This search targets a Young's modulus of 94.2 GPa, within 3.0 GPa, among 11 crystals that contain lanthanum. Each candidate is calculated separately with MACE-MPA-0 in MACE 0.3.16. Below, each candidate is given with its mean nearest-neighbour distance from prior calculations.

| candidate | structure | mean nearest-neighbour distance (Å) |
|---|---|---|
| LaTiPb | P6_3/mmc | 3.1060 |
| LiLaRu2O6 | Imm2 | 2.0551 |
| La3In4I | I4/mcm | 3.0989 |
| La2TiCuO6 | Fm-3m | 2.1131 |
| SrLa3Si8 | C222 | 2.6321 |
| Sr2LaIrO6 | R-3 | 2.1413 |
| LaHf2AgO6 | P4/mmm | 2.2125 |
| LaPtBi | half-Heusler | 3.0077 |
| LaTiAl2O6 | P-3m1 | 1.9427 |
| LaMgNO | P4/mmm | 2.3389 |
| La2CoNiSe6 | R-3 | 2.5804 |

Guided by earlier results for crystals that contain lanthanum, in which the Young's modulus is mostly lower where the mean nearest-neighbour distance is larger, the search proceeds accordingly.

First, LiLaRu2O6 is calculated, yielding 119.9 GPa. The value is too high. Next comes LaMgNO, with a larger mean nearest-neighbour distance of 2.3389 Å, giving 147.1 GPa. Contrary to the expected trend, LaMgNO moves the result away from the target. The mean nearest-neighbour distance is clearly not the whole story. To lower the result, the search moves to a larger mean nearest-neighbour distance with LaPtBi (3.0077 Å), which gives 83.2 GPa. The value is too low. Next comes SrLa3Si8, with a smaller mean nearest-neighbour distance of 2.6321 Å, giving 94.1 GPa. This crystal meets the target of 94.2 GPa within the tolerance, so the search stops here.